**Tuning the density of ZrO2 (P2_1/c) through the share of Zr replaced by Hf**

In this section I look for the share of Zr replaced by Hf that brings the density of ZrO2 (P2_1/c) to 9.0 g/cm³, within 0.2 g/cm³, with calculations done in SevenNet 0.13.0 at the SevenNet-0 level. Only the settings 0, 25, 50, 75 and 100 % were available for the runs.

The search begins at 25 %, where the result is 6.7 g/cm³.

As the value so far is too low and one run gives no direction, a second calculation at 0 % was carried out, with the result 5.6 g/cm³.

According to a straight line through the last two points, the target lies at about 77 %. The nearest setting that can be used is 75 %, which gives 8.9 g/cm³.

This value is sufficiently close to the target, and so no further runs were needed.